### Finding the right biaxial strain in the (0001) plane for a chosen volume per atom in Ta2V3Si (P6_3/mmc)

The goal is a volume per atom of 15.40 Å³ for Ta2V3Si (P6_3/mmc), give or take 0.03 Å³. The question is what biaxial strain in the (0001) plane gets there. We use SevenNet-0 calculations in SevenNet 0.13.0 to find out. Runs were possible at a fixed set of settings only. These were 0, +1.5, +3 and +4.5 %.

The first run is at +1.5 %. It gives 15.00 Å³. The search tries +3 % next and gets 15.20 Å³. The reason for this choice is simple. The value was too low, and stretching a crystal usually gives it more volume. A straight line through the last two runs hits the target at about +4.5 %. The nearest available setting is +4.5 %. It gives 15.42 Å³. That is within the tolerance, and the search ends.